Calculations with PBEsol, performed in VASP, are used to locate the pressure at which MgFePbH6 (F-43m) has a density of 6.593 g/cm³, within 0.060 g/cm³. Within this study, a crystal can be computed at 0, 4, 8, 12 and 16 GPa only.

At 0 GPa, the starting point, the calculation returns 5.947 g/cm³.
It is well established that pressure raises the density. As the current result was too low, the setting 4 GPa was the sensible next choice, and it returned 6.283 g/cm³.
A linear estimate from the two most recent results points to roughly 7.7 GPa. The closest setting that can be used is 8 GPa, and it yields 6.581 g/cm³.
This meets the target within the tolerance, and three runs were needed in all.